**The in-plane stress of GeO2 (P4_2/mnm) as we varied the biaxial strain in the (001) plane**

We wanted to find the biaxial strain in the (001) plane at which GeO2 (P4_2/mnm) had an in-plane stress of 2.7 GPa, give or take 0.6 GPa. For that we ran PBEsol in VASP. Only the settings -1.6, -0.8, +0.8 and +1.6 % are admissible for the calculations.

We opened with a run at -0.8 %. It returned -3.1 GPa. Since more stretching needs more tensile stress, and our value was too low, we went to +1.6 % next. It came out at 5.2 GPa. Going by a straight line through the two latest results, the target sat at roughly +0.88 %. The closest setting on offer was +0.8 %, which came out at 2.7 GPa. This result was close enough to the target of 2.7 GPa, and the search ended after three runs.